# Screening films with (11-20) faces for a particular electron affinity

Calculations with PBEsol in GPAW are used to identify which of 14 films with (11-20) faces reaches an electron affinity of 3.93 eV, within 0.10 eV. The candidates are treated one at a time. The following table gives the band gap for every candidate, taken from earlier calculations.

| candidate | crystal structure | film | band gap (eV) |
|---|---|---|---|
| Li2AlCuAs2(11-20) | R3m | 8.3 Å | 0.47 |
| NaSbTe2(11-20) | R-3m | 6.5 Å | 0.17 |
| ScCuS2(11-20) | P3m1 | 9.3 Å | 1.01 |
| Zn2PI(11-20) | P3m1 | 4.0 Å | 2.83 |
| CsLuS2(11-20) | R-3m | 7.9 Å | 2.38 |
| Ge2SnSe3(11-20) | P3m1 | 4.0 Å | 0.97 |
| AlIn2P3(11-20) | P3m1 | 6.1 Å | 0.62 |
| SnGeSiC(11-20) | R3m | 3.7 Å | 0.83 |
| BaCa2S3(11-20) | P-3m1 | 6.2 Å | 1.43 |
| MgCdSe2(11-20) | P3m1 | 6.4 Å | 2.17 |
| AlTlSeS(11-20) | R3m | 7.3 Å | 1.09 |
| Al3BiSbAs(11-20) | P3m1 | 8.6 Å | 0.61 |
| CsLiS(11-20) | P6_3/mmc | 4.3 Å | 2.02 |
| AlGeP(11-20) | P3m1 | 9.8 Å | 0.32 |

Previous results for films with (11-20) faces reveal that the band gap and the electron affinity tend to move in opposite directions, those with a larger band gap mostly having a smaller electron affinity. This helps to narrow the search.

The first candidate is BaCa2S3(11-20), whose electron affinity comes out as 2.44 eV. With the value below the target, NaSbTe2(11-20) is chosen for its smaller band gap of 0.17 eV. Its result is 4.19 eV. A linear estimate from the last two results gives a band gap of about 0.36 eV. AlGeP(11-20) is nearest among those left. Its band gap is 0.32 eV, and it gives 4.78 eV. The result for AlGeP(11-20) moved away from the target, against the rule of thumb, so the band gap is evidently not all that counts. The search continues. Since the value is too high, the next candidate should have a larger band gap. ScCuS2(11-20), with 1.01 eV, gives 3.90 eV. The result identifies this crystal as the one sought, which concludes the search.